Which of 10 crystals that contain zirconium has a formation energy of −2.86 eV/atom, within 0.10 eV/atom? To answer this, the candidates are calculated one at a time with LDA in SIESTA.

The table below lists the mean nearest-neighbour distance of each candidate. These values come from earlier calculations.

| candidate | structure | mean nearest-neighbour distance (Å) |
|---|---|---|
| PbZrO3 | R3m | 2.1072 |
| ZrTiSn2S8 | P2/m | 2.4981 |
| ZrO2 | Pca2_1 | 2.0584 |
| ZrTiTe2Se2 | Pm | 2.6380 |
| ZrHfTa2Si2 | Fmm2 | 2.6300 |
| ZrBrN | Pmmn | 2.3239 |
| ZrHfO4 | Cmmm | 2.0650 |
| ZrSiGe2O8 | Cmm2 | 1.8460 |
| Ba2ZrPbO6 | P4/mmm | 2.2517 |
| Zr2Te2SeS | P3m1 | 2.7053 |

For crystals that contain zirconium, a larger mean nearest-neighbour distance mostly goes with a higher formation energy. The search uses this as a guide.

First, ZrBrN is calculated. The result is −2.19 eV/atom. The result is too high. The next candidate is PbZrO3, with a smaller mean nearest-neighbour distance of 2.1072 Å. It gives −2.88 eV/atom. So this crystal meets the target of −2.86 eV/atom. The search stops.